Finding a crystal with the wanted Debye temperature among crystals of three elements

Using SevenNet-l3i5 in SevenNet, I went through 10 crystals of three elements one at a time to find one with a Debye temperature of 351.47 K, allowing 10.00 K. The table below gives the known mean atomic mass of each candidate.

```
candidate,structure,mean atomic mass (u)
Ga2In3As5,Imm2,86
Sc6In2O,Fm-3m,57
Hg5Te4Se,I-4m2,159
TaAl2Cu,P4/mmm,75
LaTiGe2,Cmcm,83
AlInAu,half-Heusler,113
CrMoC2,R-3m,43
FeCo4Ni3,P-6m2,58
Si3Ge11Sn2,Pm,70
Ti3TaCo8,R3m,66
```

In earlier results for crystals of three elements, the Debye temperature was mostly lower when the mean atomic mass was higher, which I used to pick the next candidate.

The search began with Si3Ge11Sn2, for which I got 269.85 K.

The result was below the target, so the next candidate needed a lower mean atomic mass. I chose Sc6In2O (57 u), which gave 326.72 K.

That was too low, so I took a crystal with a lower mean atomic mass next: CrMoC2, with a mean atomic mass of 43 u. It gave 562.15 K.

No untried candidate had a mean atomic mass between 43 u and 57 u, which is where the results and the search rule placed the crystal we were after. I closed the search at that point. The closest value came from Sc6In2O, at 326.72 K.